**Finding the pressure that gives Ca2LiLaTi4O12 (I4/mmm) a target lattice parameter a**

This workflow searches for the pressure that brings the lattice parameter a of Ca2LiLaTi4O12 (I4/mmm) to 5.467 Å (tolerance 0.007 Å). Each run is a PET-OMat-S calculation in UPET 0.3.1. Runs are possible at 0, 4, 8 and 16 GPa and at no other setting.

We start at 0 GPa, which gives 5.503 Å.
At this point the result is too high. It is known that pressure usually shortens the lattice parameters, so the search moves to 4 GPa, obtaining 5.463 Å.
The result is close enough to 5.467 Å, and the search stops here after two runs.
Between the runs made, the value of 5.467 Å itself would be reached at approximately 3.60 GPa.